**Thickness of a hydrogen-capped film with (110) faces needed for a chosen band gap in SiC (zinc blende)**

At what thickness of a hydrogen-capped film with (110) faces does the band gap of SiC (zinc blende) reach 2.278 eV, within 0.010 eV? Calculations with PBE in CP2K 2026.2 were used to find out. Bear in mind that we can only look at 4.6, 6.2, 7.7 and 9.2 Å, since those are the settings for which runs can be done here.

The first run, at 6.2 Å, gives 2.715 eV. That is too high, and one run alone does not show which way to move, so a second run was made at 4.6 Å. It gives 2.941 eV. That moved away from the target. Going the other way, to 9.2 Å, gives 2.250 eV. With the target bracketed by 6.2 Å and 9.2 Å, the next setting is 7.7 Å, between them. The result is 2.285 eV. That is close enough to the target of 2.278 eV, and the search ends.